**Finding the biaxial strain in the (110) plane that gives MgCd4Ag5 (P4/mmm) a chosen volume per atom**

For MgCd4Ag5 (P4/mmm) we are looking for the biaxial strain in the (110) plane that gives a volume per atom of 17.895 Å³, with a tolerance of 0.040 Å³. The calculations use PET-OMAD-S in UPET. Keep in mind that runs are possible only at -3, -2, -1 and 0 %, and at no other setting.

At 0 %, our first calculation comes out at 17.991 Å³.

The result is too high. It helps to recall that stretching a crystal usually gives it more volume. Following that, we try −2 %, which gives 17.558 Å³.

We know the answer lies somewhere between −2 % and 0 %. So we pick −1 % in that range and get 17.775 Å³.

We end up with −1 % and 0 %, two neighbouring settings whose results bracket 17.895 Å³ without either falling within the tolerance. The closer one is 0 %, at 17.991 Å³. A straight line between them crosses the target at about −0.4 %.